# Finding the pressure that gives Ge9Sn (Imm2) a chosen volume per atom

The aim is to find the pressure that brings the volume per atom of Ge9Sn (Imm2) to 23.257 Å³, to within 0.090 Å³. Calculations use GFN1-xTB in tblite 0.8.0. The available settings are 0, 2, 4 and 6 GPa, and runs are limited to these.

Starting at 0 GPa, the calculation yields 24.987 Å³. It is known that pressure lowers the volume per atom. As the current value is too high, the search moves to 4 GPa and obtains 23.749 Å³. From a straight line through the two latest results, the target should lie near 5.6 GPa. The closest setting, 6 GPa, gives 23.242 Å³. This lies within the tolerance of the target, so the search ends after three runs.

Each of the runs just described is listed below, in the order in which it was made.

```
pressure (GPa)  volume per atom (Å³)
0                             24.987
4                             23.749
6                             23.242
```